The question is which biaxial strain in its plane gives Nb3SnSe2S6 (single layer) a film height of 3.16 Å, within a tolerance of 0.01 Å. Each step is a calculation with PBEsol, carried out in VASP 6.6.1. Because runs can only be performed at 0, +1.5, +3 and +6 %, the question comes down to choosing among these settings.

A first calculation at +3 % yields 3.20 Å.

The result lies above the target. To find out which way to go, a second run is made at +6 %, and it gives 3.14 Å. Settings +3 % and +6 % sit next to each other in the available range, and the target of 3.16 Å falls between their results. Neither is close enough to count, however. The best that can be offered is +6 %, which gives 3.14 Å, together with a linear estimate of about +5.0 % for where the target would be reached.